For 13 crystals that contain selenium, the task is to find one whose density equals 3.343 g/cm³ within 0.200 g/cm³, by calculating the density of single candidates in VASP 6.6.1 with PBE.

The table below lists the candidates together with their mean atomic mass, which is available beforehand.

```
candidate  structure  mean atomic mass (u)
Ge3Se4         Pm-3m                  76.3
Mg7Se         P6/mmm                  31.1
Zn4Se3S        I-42m                  66.3
HfTeSe5       P4/mmm                 100.1
Be3Se4         I-42m                  49.0
Nb2PdSe4       P-3m1                  86.9
BiSe3          Fm-3m                 111.5
Ga2SeS3          R3m                  52.4
Si2Bi2Se      P4/mmm                 110.6
Cd2Se3S         R-3m                  82.3
Cd4SeS3       P6_3mc                  78.1
Pb3Se      ReO3 type                 175.1
Be3Se2O         P31m                  33.5
```

Earlier results for crystals that contain selenium show that those with a higher mean atomic mass mostly have a higher density. This is used to guide the choice of candidates. Si2Bi2Se was calculated first and yielded 7.407 g/cm³. Since the value was above the target, Mg7Se was tried next, with a lower mean atomic mass of 31.1 u. The result was 1.195 g/cm³. A straight line through the last two results put the target at a mean atomic mass of about 58.6 u. Of the remaining candidates, Ga2SeS3 came nearest (52.4 u) and gave 3.299 g/cm³. This is within the tolerance of the target, so this crystal is the one sought, and the search was ended after three runs.